### Screening crystals that contain tantalum by Debye temperature

To find which of 9 crystals that contain tantalum has a Debye temperature of 501.2 K, within 10.0 K, we run PBEsol calculations in the unnamed plane-wave code on one candidate at a time. The mean atomic mass of every candidate is already known:

```
candidate  structure  mean atomic mass (u)
Ta2PtW        P4/mmm                   185
Ta2NbN3        P-6m2                    83
LiTaO2      P6_3/mmc                    55
TaNb2W5       I4/mmm                   161
TaV6          I4/mmm                    70
Ta8NiPt3        P422                   174
TaNbRuC        P-6m2                    97
Ta2Al3Pt        R-3m                   106
TiTa2Ru3      P4/mmm                   119
```

For crystals that contain tantalum, earlier results suggest that the Debye temperature is mostly lower when the mean atomic mass is higher. We let this guide the search.

Candidate one is Ta2NbN3, and its Debye temperature is 656.2 K.

Since the value is too high, the next candidate has a higher mean atomic mass: TaNb2W5 with 161 u, giving 344.0 K.

A straight line through the last two results puts the target at a mean atomic mass of about 122 u. Of the crystals left, TiTa2Ru3 (119 u) comes nearest, and it gives 355.7 K.

Too low. We pick a crystal with a lower mean atomic mass, TaNbRuC (97 u), and get 404.1 K.

The search ends here without a match. From the results so far and the search rule, the crystal we want should have a mean atomic mass between 83 u and 97 u, but none of the untried candidates falls in that range. The closest result was that of TaNbRuC, at 404.1 K.